The aim was to identify, among 14 films that contain cadmium, a crystal whose electron affinity is 3.723 eV to within 0.040 eV, with each candidate calculated in turn by HSE06@PBE in GPAW 26.7.0. Prior to these calculations, all structures were relaxed with PBE.

Earlier calculations provide the band gap for every candidate, as summarized below.

| candidate | crystal structure | film | band gap (eV) |
|---|---|---|---|
| CdPbTeS(11-20) | R3m | 6.4 Å | 2.5 |
| Mg2Cd2TeSe3(11-20) | P3m1 | 11.0 Å | 2.4 |
| Cd2SnF6(100) | I4/mmm | 5.9 Å | 2.9 |
| Cd2HgSeS2(11-20) | P3m1 | 8.5 Å | 2.0 |
| Cd3Te2Se(010) | Imm2 | 20.6 Å | 1.5 |
| Mg3Cd3Te2SeS3(10-10) | P31m | 19.5 Å | 2.2 |
| ZnCdHg2S4(010) | Cm | 8.2 Å | 2.1 |
| ZnCd3Se2S2(010) | Cm | 10.4 Å | 2.3 |
| ZnCdSe2(11-20) | R3m | 4.2 Å | 2.9 |
| CdHgS2(11-20) | P3m1 | 8.4 Å | 2.1 |
| MgCd2Te3(11-20) | P3m1 | 9.3 Å | 2.3 |
| Cd3Se2S(110) | – | 13 Å, S at the surface | 1.8 |
| Cd2SeS(110) | – | 9 Å, S at the surface | 2.1 |
| Mg2ZnCdO4(11-20) | P3m1 | 6.7 Å | 3.0 |

The choice among the candidates is guided by earlier results for films that contain cadmium, in which a larger band gap mostly came with a smaller electron affinity.

Calculated first, Cd3Se2S(110) has an electron affinity of 4.530 eV. The value lies above the target, and the next candidate, CdPbTeS(11-20), has a larger band gap of 2.5 eV. It yields 3.006 eV. On a linear estimate from the two most recent results, the target corresponds to a band gap near 2.2 eV. The closest remaining candidate is Mg3Cd3Te2SeS3(10-10), at 2.2 eV. Its result is 4.154 eV. As the result is too high, ZnCd3Se2S2(010) was taken next because of its larger band gap, 2.3 eV, and it gives 4.151 eV. Being too high, this led us to a candidate with a larger band gap, namely Mg2Cd2TeSe3(11-20) (2.4 eV), for which the calculation gives 3.857 eV. The search therefore concludes without finding a suitable crystal. According to the guiding rule and the values obtained so far, the band gap of the wanted crystal should lie between 2.4 eV and 2.5 eV, but every untried candidate lies outside this window. The nearest value, 3.857 eV, was found for Mg2Cd2TeSe3(11-20).